**Search among crystals that contain gallium for a given formation energy**

Target: a formation energy of -0.65 eV/atom within 0.05 eV/atom, among 8 crystals that contain gallium. Each candidate is calculated in turn with SevenNet-l3i5 in SevenNet.

Each candidate with its mean atomic mass, known beforehand:

```
candidate     structure  mean atomic mass (u)
AlGa2InSb3As         Cm                  90.2
GaIn2BiO6            R3                  60.4
Sc6GaTe2          P-62m                  66.1
Zr6Ga2Ni          P-62m                  82.8
GaIn3As2P2          R3m                  78.2
YGaCu2S4            I-4                  51.7
GaInSe3            R-3c                  84.3
ScAlGa2O6            Cm                  30.7
```

Among crystals that contain gallium, those with a higher mean atomic mass have mostly had a higher formation energy in earlier results, which guides the search. First candidate: AlGa2InSb3As, -0.17 eV/atom. The value is above the target, so the next candidate has a lower mean atomic mass. This is GaIn3As2P2 (78.2 u), which gives -0.25 eV/atom. The result is too high, which points to a lower mean atomic mass. The next candidate is therefore Sc6GaTe2, with a mean atomic mass of 66.1 u, and it gives -0.74 eV/atom. Search ended without a match after three runs. The results so far and the search rule place the wanted mean atomic mass between 66.1 u and 78.2 u, but no untried candidate falls in that range. Closest result: Sc6GaTe2, with -0.74 eV/atom.